Finding the pressure at which CaGa5 (F-43m) reaches a target volume per atom

The aim of this numerical experiment is to find the pressure at which the volume per atom of CaGa5 (F-43m) reaches 20.263 Å³, within 0.040 Å³, using PBE calculations in VASP. Only the settings 0, 0.5, 1 and 2 GPa are admissible in the runs, which means that the search proceeds over these values alone.

A first calculation at 0 GPa gives a value of 20.674 Å³. As the current result is too high and pressure lowers the volume per atom, the search continues on the side this indicates, with 1 GPa. That run gives 20.254 Å³. That is close enough to the target, so the search stops at this point, having taken two runs. If the runs are interpolated, the setting at which the value is exactly 20.263 Å³ comes to about 0.979 GPa.